Question: at which pressure does ZrHfC2 (R-3m) reach a density of 9.842 g/cm³, to within 0.040 g/cm³? The answer comes from PBE calculations run in VASP 6.6.1. Keep in mind that results exist only at 0, 2.5, 5 and 10 GPa.

At 0 GPa, the first result is 9.525 g/cm³. The value so far is too low. Since pressure raises the density, the next setting to try is 5 GPa, which gives 9.725 g/cm³. The last two points, joined by a straight line, hit the target at about 7.9 GPa. At 10 GPa, the nearest setting on offer, the result is 9.914 g/cm³. Between the neighbouring settings 5 GPa and 10 GPa the result passes the target of 9.842 g/cm³, but both miss it by more than the tolerance. So no setting fits. The closest one is 10 GPa, with 9.914 g/cm³, and a straight line between the two results crosses the target at about 8.1 GPa.